For MgSiO3 (C2/c), we search for the biaxial strain in the (001) plane that gives a band gap of 4.522 eV within 0.005 eV. The runs use PBE in Quantum ESPRESSO 7.5. Calculations are available only at -0.75, 0, +0.75 and +1.5 %.

Run one uses 0 % and gives 4.587 eV. The result is too high. To find the direction, we run at +1.5 % and obtain 4.523 eV. The tolerance is met, and the search ends here.